The question is which share of Se replaced by I gives Pt2TeSe3 (P3m1) a density of states near the Fermi level of 0.422 states/eV per atom, allowing 0.004 states/eV per atom. It is settled by rev-vdW-DF2 calculations in VASP. Calculations are available only at the following settings: 0, 3.7, 8.33 and 16.67 %.

At 3.7 %, the starting point, the result is 0.370 states/eV per atom. Too low, and with only one point the trend is unknown. A run at 16.67 % gives 0.420 states/eV per atom. Here the result is close enough to 0.422 states/eV per atom to fall within the tolerance, which ends the search.